# Finding the biaxial strain in the (110) plane that gives SiC (zinc blende) a chosen Debye temperature

We look for the biaxial strain in the (110) plane at which SiC (zinc blende) has a Debye temperature of 1160.02 K, within 0.80 K, using PBEsol in Quantum ESPRESSO. We can run the calculations at -2.25, -1.5, -0.75 and 0 %, and at no other settings.

At -2.25 %, the first result is 1163.70 K. Starting from an extreme setting gave a value that is too high. That leaves settings on one side only, and the next run, with -1.5 %, gives 1159.51 K. This result is close enough to 1160.02 K, so we stop here.